## Searching among crystals of space group P-62m that contain nitrogen for a chosen band gap

Here we search among 9 crystals of space group P-62m that contain nitrogen for a crystal with a band gap of 3.083 eV, give or take 0.050 eV. Each candidate is calculated separately with PBE+D3(BJ) in VASP 6.6.1.

We can draw on earlier calculations here, since they give the formation energy of every candidate. The table that follows summarizes them.

\begin{tabular}{lr}
\hline
candidate & formation energy (eV/atom) \\
\hline
Li4C2N3F3 & -0.44 \\
Cu4C2N3F3 & 0.35 \\
Ag4C2N3F3 & 0.40 \\
Ga3Se3N & -0.18 \\
Al2GaB3As3N3 & -0.06 \\
AlGa2B3As3N3 & 0.06 \\
Au4C2N3F3 & 0.54 \\
InB5N6 & -0.72 \\
Al2GaB3P3N3 & -0.33 \\
\hline
\end{tabular}

For crystals of space group P-62m that contain nitrogen, earlier results suggest that a higher formation energy usually goes together with a smaller band gap. This gives us a useful hint about which candidate to try next.

To get started, we calculate Au4C2N3F3 and obtain 0.000 eV.

The result is too low. Following our rule, we turn to InB5N6, which has a lower formation energy of -0.72 eV/atom, and obtain 3.105 eV.

That is close enough to 3.083 eV, which makes this crystal the one we wanted. We needed two runs to find it.